This search looks for the strain along [0001] under uniaxial stress at which the mean nearest-neighbour distance of AlGa2N3 (P3m1) equals 1.9375 Å within 0.0006 Å. Each run is a SevenNet-0 calculation in SevenNet. The available settings are 0, +0.8, +1.6 and +2.4 %. I cannot run the calculation at any other value.

My first run is at +1.6 % and gives 1.9421 Å. At this point the result was too high. It is known that stretching a crystal usually moves its atoms apart, so the next run used +0.8 % and gave 1.9379 Å. With that, the target is met and no further runs are needed.